Which of 11 crystals that contain tellurium has a volume per atom of 20.212 Å³, to within 0.600 Å³? We calculate the volume per atom with PBE in VASP 6.6.1, one candidate at a time. We start from the mean atomic mass of the candidates, known in advance and given in the following table.

```
candidate           mean atomic mass (u)
In2TeS2 (I4/mmm)                    84.3
SnBi2Te4 (I-4m2)                   149.6
Ca2Hg2TeC (P-6)                    103.5
Pd4Te3S5 (R3)                       80.7
KLaTeS (R3m)                        84.4
W2SiGeTe8 (Pmmm)                   124.1
Zn4Hg4Te4Se3S (Pm)                 115.2
TlAgTeS (P1)                       118.0
NiPtTe2 (P-3m1)                    127.2
Co2TeC (Pmn2_1)                     64.4
AgInTe2 (P-4m2)                    119.5
```

For crystals that contain tellurium, earlier results suggest that mean atomic mass and volume per atom mostly rise together. A candidate with a higher mean atomic mass is therefore likely to have a larger volume per atom, and we choose accordingly. Starting with Co2TeC, we obtain 13.498 Å³. Too low, then, and so the next candidate should have a higher mean atomic mass. We take In2TeS2 (84.3 u) and find 24.363 Å³. A linear estimate from the last two results points to a mean atomic mass of about 76.7 u. Of those left, Pd4Te3S5 is nearest at 80.7 u. It gives 20.498 Å³. This crystal meets the requirement, which completes the search.